# Matching a target density within a set of crystals of space group P6_3/mmc

For 13 crystals of space group P6_3/mmc, the density is computed candidate by candidate with PBEsol in VASP 6.6.1 until one reaches 2.818 g/cm³ within 0.300 g/cm³. The mean atomic mass of each candidate is known beforehand and listed below.

| candidate | mean atomic mass (u) |
|---|---|
| In3Ni | 100.8 |
| Na2MgSn | 47.2 |
| CoRu2 | 87.0 |
| CdPd2 | 108.4 |
| LiCuSn | 63.1 |
| NdCdAu | 151.2 |
| NdAl3NiPd | 65.0 |
| LaCuGe | 91.7 |
| Mg2SiPb | 71.0 |
| RbLiTe2 | 86.9 |
| SrSnTe3 | 117.8 |
| AlCuSe2 | 62.1 |
| Ti4AlN3 | 32.6 |

For crystals of space group P6_3/mmc, a higher density is mostly found together with a higher mean atomic mass, according to earlier results. Candidates are chosen accordingly. Starting with Mg2SiPb, the density is 4.840 g/cm³. The next candidate, Na2MgSn, has a lower mean atomic mass of 47.2 u, chosen because the last result was too high. Its result is 2.888 g/cm³. This crystal is therefore identified as the one sought, and no further candidates are examined.